Among 14 crystals of space group P-4m2, the aim is to find a crystal with an elastic constant C12 of 81.6 GPa, within 2.0 GPa. Each candidate is calculated in turn, using PBEsol in VASP. Each candidate's formation energy has been calculated before, and the table below summarizes these results.

| candidate | formation energy (eV/atom) |
|---|---|
| ScAlAs2 | -0.558 |
| Sc2AlInN4 | -1.170 |
| Cd4TeS3 | -0.534 |
| Ga3InSb4 | -0.094 |
| ZnHgSe2 | -0.414 |
| MgZnCd2Te4 | -0.485 |
| Al3InP4 | -0.471 |
| Al2CS | -0.531 |
| B2SbP | 0.101 |
| NaCdCuTe2 | -0.251 |
| SiGeSn2 | 0.086 |
| Al2Ga3InP6 | -0.411 |
| In3AuP2Te2 | -0.163 |
| YScN2 | -1.627 |

Since, among crystals of space group P-4m2, the elastic constant C12 has mostly been lower where the formation energy is higher, the workflow takes this into account when choosing the next candidate.

Starting the search, NaCdCuTe2 is calculated first and gives 22.3 GPa. The result falls short of the target, so the search moves to YScN2, whose formation energy of -1.627 eV/atom is lower. It gives 82.8 GPa. The target is met by YScN2, with 82.8 GPa, and the workflow finishes after two runs.